We want to know the share of Ru replaced by Ni for which the density of GaRu (CsCl type) comes to 10.05 g/cm³ within 0.08 g/cm³. Calculations with PBEsol, carried out in VASP 6.6.1, will tell us. Keep in mind that runs are available only at 0, 33.3, 66.7 and 100 %, so the answer has to be one of these values.

At 0 %, where we start, the calculation gives 10.61 g/cm³. Since the first run already sat at an end of the range and came out too high, the search can only move the other way. 66.7 % gives 9.50 g/cm³. The linear estimate based on the last two runs is about 34 %. Since 33.3 % is the nearest setting we have, we run there and find 10.09 g/cm³. This meets the target of 10.05 g/cm³ within the tolerance, and the search is complete.

Here are all the runs from this section, listed in the order they were carried out.

```
share replaced (%),density (g/cm³)
0,10.61
66.7,9.50
33.3,10.09
```